Aim: among 12 crystals of space group Amm2, find one with a shear modulus of 73.80 GPa (tolerance 5.00 GPa). Each candidate is calculated in turn with PET-OMat-S, using UPET.

From previous calculations, the mean nearest-neighbour distance of each candidate is as follows.

| candidate | mean nearest-neighbour distance (Å) |
|---|---|
| Fe2NiCu4Pt | 2.5275 |
| CoNi2B3 | 1.9459 |
| Al3Fe2Ni3 | 2.4542 |
| CoNi5Si2Ge | 2.3499 |
| Fe3Pt2Re3 | 2.5711 |
| SrZrGa2Pb2 | 2.9680 |
| Cr2WB3 | 2.0017 |
| Al3NiCuRh | 2.5305 |
| Sc2Zr4GaTe2 | 2.8588 |
| Ta2NbCN2 | 2.1218 |
| TiWSi4 | 2.5444 |
| Sc2ZrHf5N2 | 2.3822 |

Earlier results for crystals of space group Amm2 show that those with a larger mean nearest-neighbour distance mostly have a lower shear modulus. Used this to choose the next candidate.

1. For Al3NiCuRh, taken first, the calculated shear modulus is 63.45 GPa.
2. The value is too low, so the next pick has a smaller mean nearest-neighbour distance. Al3Fe2Ni3, with 2.4542 Å, gives 64.05 GPa.
3. Going to a smaller mean nearest-neighbour distance because the value is too low: Sc2ZrHf5N2, mean nearest-neighbour distance 2.3822 Å, result 63.49 GPa.
4. The result for Sc2ZrHf5N2 runs counter to the rule and away from the target, which shows the mean nearest-neighbour distance is not all that matters. The search goes on. Since the last result is too low, tried CoNi5Si2Ge (a smaller mean nearest-neighbour distance, 2.3499 Å) and got 76.54 GPa.

This is the crystal sought (target 73.80 GPa). Search stopped after four runs.